The aim is to find the biaxial strain in its plane at which BiSbTe2S (single layer) attains a band gap of 0.94 eV (tolerance 0.01 eV). Calculations with revPBE in SIESTA are used to answer this. The runs were restricted to -1, -0.5, 0 and +1 %, and no other settings can be evaluated.

At 0 %, the initial calculation yields 0.86 eV.

The first value lies below the target. To determine which way to proceed, a second calculation is made at -1 %, giving 0.94 eV.

The value is sufficiently close to the target of 0.94 eV, and the search is complete after two runs.